The task is to find, among 11 crystals of space group Pm, a crystal with a band gap of 3.109 eV. The tolerance is 0.100 eV. The calculations use PBE0@PBE in GPAW, one candidate at a time. All structures had already been relaxed with PBE. This is a different method from the one used for the values. Before the search, the mean atomic mass is known for all candidates. Here are the values.

| candidate | mean atomic mass (u) |
|---|---|
| SiGe5N8 | 35.9 |
| TaSbO5 | 54.7 |
| Mg3Zn5Se7S | 61.5 |
| K4Si7Sn5P12 | 47.1 |
| Cd2SeSO8 | 38.7 |
| Ge2TeSe | 88.0 |
| CsTl3Pb4Br12 | 126.7 |
| Si2PbN4 | 45.6 |
| Si2GeN4 | 26.4 |
| Si3Ge3N8 | 29.6 |
| Si2GeSn2CN8 | 35.0 |

Earlier results for crystals of space group Pm help here. In them, mean atomic mass and band gap mostly move in opposite directions. The choice of candidate follows from this.

The first candidate is Cd2SeSO8. Its band gap comes out at 4.815 eV. This is above the target. A higher mean atomic mass should help. Ge2TeSe has a mean atomic mass of 88.0 u, and its result is 1.079 eV. The last two results define a straight line. That line reaches the target at a mean atomic mass of about 61.2 u. Of the candidates left, Mg3Zn5Se7S is nearest (61.5 u). It yields 3.295 eV. This search did not find a suitable crystal. For the target of 3.109 eV, the wanted mean atomic mass should lie between 61.5 u and 88.0 u. This range follows from the results so far and from the rule used in the search. No candidate still to be tried falls in it. The closest result in three runs was 3.295 eV, found for Mg3Zn5Se7S.